We want the mean nearest-neighbour distance of GaAlN2 (P-4m2) to come to 1.9271 Å, within 0.0008 Å, by changing the biaxial strain in the (001) plane. Calculations with PET-OMat-S in UPET 0.3.1 show when it does. Keep in mind that runs can be done at 0, +0.8, +1.6 and +2.4 % and nowhere in between.

The first run, at 0 %, gives 1.9223 Å. So far the result is too low. We know that stretching a crystal usually moves its atoms apart, so we move to +0.8 % and get 1.9276 Å. That is close enough to 1.9271 Å, so we stop.